### Finding the right share of Se replaced by Te for a chosen density in Sn4Se3S5 (R3m)

For Sn4Se3S5 (R3m), the aim is a density of 4.843 g/cm³, within 0.020 g/cm³. The question is what share of Se replaced by Te gets there, and PET-OMat-S calculations in UPET 0.3.1 answer it. Here the choice is restricted: a run can be set up at 0, 33.3, 66.7 and 100 %, but nowhere else.

A first calculation is made at 100 %. It returns 4.983 g/cm³. With the first run at a limit of the range and its value too high, the remaining candidates all lie on one side. Trying 66.7 % next gives 4.894 g/cm³. The last two points, joined by a straight line, suggest about 48 %. Taking the nearest setting, 33.3 %, the result is 4.812 g/cm³. The two neighbouring settings 33.3 % and 66.7 % straddle the target of 4.843 g/cm³, but neither result is close enough to count. The smaller miss belongs to 33.3 %, with 4.812 g/cm³. Joining the two results with a straight line puts the target at about 46 %.